# The strain along [001] under uniaxial stress at which AgBiO2 (C2/m) reaches a target minimum direct gap

The question here is which strain along [001] under uniaxial stress sets the minimum direct gap of AgBiO2 (C2/m) to 1.85 eV, within 0.01 eV, and we answer it with PBEsol calculations in VASP 6.6.1. Only the settings -1.2, 0, +1.2 and +2.4 % are open to calculation.

The first run, at +2.4 %, gives 1.99 eV. A first result above the target at the outermost setting leaves only one direction open. The search therefore turns to 0 % and finds 1.87 eV. The result approaches the target but does not reach it. A run further on, at -1.2 %, gives 1.82 eV. The search ends without a match. Between -1.2 % and 0 % the results pass 1.85 eV, but neither is close enough. The best of them is 0 %, which gives 1.87 eV. Interpolating linearly between the two results gives roughly -0.5 % for the target.